We search 11 films that contain scandium for one with a surface energy of 0.45 J/m², within 0.07 J/m². One candidate at a time is calculated with PET-OMat-S in UPET.

The table below lists the mean nearest-neighbour distance for each candidate. These values come from earlier calculations.

| candidate | crystal structure | film | mean nearest-neighbour distance (Å) |
|---|---|---|---|
| ScTaGa2As2(110) | F222 | 6.6 Å | 2.608 |
| Y2Sc2InN5(100) | C2/m | 19.2 Å | 2.238 |
| ScN(001) | rock salt | 6.7 Å | 2.199 |
| Sc4GaN5(110) | C2/m | 11.9 Å | 2.091 |
| Sc3CoC4(100) | Immm | 8.4 Å | 1.840 |
| Sc3Ga2N5(001) | C2/m | 19.7 Å | 2.085 |
| ScSb(001) | rock salt | 14.7 Å | 2.908 |
| Sc2S3(010) | C2/m | 16.4 Å | 2.524 |
| ScAlAg2(110) | Heusler | 4.6 Å | 2.791 |
| NaScO2(11-20) | R-3m | 7.9 Å | 2.133 |
| ScVGe2(100) | Pmn2_1 | 5.6 Å | 2.558 |

The choice is guided by earlier results for films that contain scandium. In these, the crystals with a larger mean nearest-neighbour distance mostly have a lower surface energy.

The first candidate is Sc4GaN5(110). Its surface energy comes out as 2.36 J/m².

The result is above the target. The next choice is a crystal with a larger mean nearest-neighbour distance: ScSb(001), at 2.908 Å. It gives 0.51 J/m².

This result is within the tolerance, so this is the crystal being sought.